Finding the pressure that gives In2Ag9Au (Cmmm) a chosen lattice parameter c

Wanted is the pressure at which the lattice parameter c of In2Ag9Au (Cmmm) comes to 4.1656 Å, give or take 0.0070 Å. The answer comes from calculations with PBE in VASP. Results can be obtained at 0, 3, 6 and 12 GPa only.

A first calculation at 0 GPa yields 4.2453 Å. So far the value is too high. It is known that pressure usually shortens the lattice parameters. This points to 6 GPa as the next setting. The result is 4.1611 Å. The run at 6 GPa gives 4.1611 Å, which meets the target. The search took two runs. Interpolated between the runs, the setting for exactly 4.1656 Å is about 5.68 GPa.